Aim: among 10 crystals of space group Cmcm, find one with a formation energy of −2.2387 eV/atom (tolerance 0.0800 eV/atom). Each candidate is calculated in turn with optB88-vdW, using SIESTA 5.4.2. Earlier calculations already give the mean nearest-neighbour distance of every candidate. Listed below.

```
candidate	mean nearest-neighbour distance (Å)
Na2AuSb	2.93
CaBi2	3.31
SrZnSO	2.26
Na2AuAs	2.76
MgZnHF3	1.86
InSb	3.02
MgHgHF3	1.85
BaZnSO	2.31
MgCdHF3	1.91
MgGeO3	1.97
```

Past results for crystals of space group Cmcm: where the mean nearest-neighbour distance is larger, the formation energy is mostly higher too. Choosing candidates on that basis.

Began with InSb and got −0.0186 eV/atom.

That is above the target. Moved to a smaller mean nearest-neighbour distance with MgHgHF3, at 1.85 Å. Result: −2.2517 eV/atom.

Match found: this is the crystal that was looked for. Search closed.